We look for a crystal with a mean nearest-neighbour distance of 2.211 Å, allowing 0.010 Å. There are 10 candidates, all crystals of space group I4_1md that contain oxygen. The calculations use MACE-MPA-0 in MACE 0.3.16, one candidate at a time. The table below gives the known mean atomic mass of each candidate.

```
candidate  mean atomic mass (u)
TaCrO4                     49.5
TiGeO4                     30.7
HfSnO4                     60.2
HfTiO4                     48.4
SnSiO4                     35.1
NbSiO4                     30.8
ScTaO4                     48.3
IrSnO4                     62.5
GePbO4                     57.3
Ba2O3                      64.5
```

The rule for crystals of space group I4_1md that contain oxygen is simple. A higher mean atomic mass mostly comes with a larger mean nearest-neighbour distance. So mean atomic mass guides the search.

We begin with HfSnO4 and get 2.093 Å.

Too low. Next is Ba2O3, whose mean atomic mass is higher (64.5 u). The result is 2.208 Å.

The result meets 2.211 Å. This is the crystal we sought, found after two runs.